Question: which of 13 films that contain nickel has a density of states near the Fermi level of 1.48 states/eV per atom, within 0.04 states/eV per atom? The density of states near the Fermi level is calculated with PBEsol in the unnamed code, one candidate at a time. From earlier calculations, the mean nearest-neighbour distance is known for every candidate. It is listed below.

```
candidate           crystal structure                     film  mean nearest-neighbour distance (Å)
AlNi(110)                   CsCl type                   12.1 Å                               2.4468
Fe2Ni3Cu4(010)                      –  11 Å, Fe at the surface                               2.4566
Ni2Cu5(100)                      C2/m                   12.3 Å                               2.4491
Ni3Pd5Ir2Ge10(100)                  –   9 Å, Ir at the surface                               2.4164
Al7Ni2Cu9(100)                      –   9 Å, Ni at the surface                               2.4415
Ni3Sn(100)                       Pmmn                    4.2 Å                               2.4845
NiPd2IrGe2(100)                P4/nmm                    5.6 Å                               2.4102
NiPdSiGe(010)                  Pmc2_1                   17.8 Å                               2.3495
InNi3(0001)                  P6_3/mmc                    8.3 Å                               2.4997
Ni5P8S2(001)                        –   14 Å, S at the surface                               2.1934
Co2Ni3Pd5Ge10(100)                  –   9 Å, Co at the surface                               2.3559
Fe5Ni4Pt(110)                  P4/mmm                    7.2 Å                               2.4363
NiCuPd2(110)                        –   8 Å, Cu at the surface                               2.5690
```

Among films that contain nickel, earlier results link the two properties. When the mean nearest-neighbour distance is larger, the density of states near the Fermi level is mostly higher. The choice follows this.

1. The search begins with Ni2Cu5(100), whose density of states near the Fermi level is 0.62 states/eV per atom.
2. The result is below the target. So the next pick is InNi3(0001), with a larger mean nearest-neighbour distance of 2.4997 Å. It gives 1.19 states/eV per atom.
3. Too low. Next comes a crystal with a larger mean nearest-neighbour distance, NiCuPd2(110) (2.5690 Å). Result: 1.45 states/eV per atom.

This is the crystal that was sought.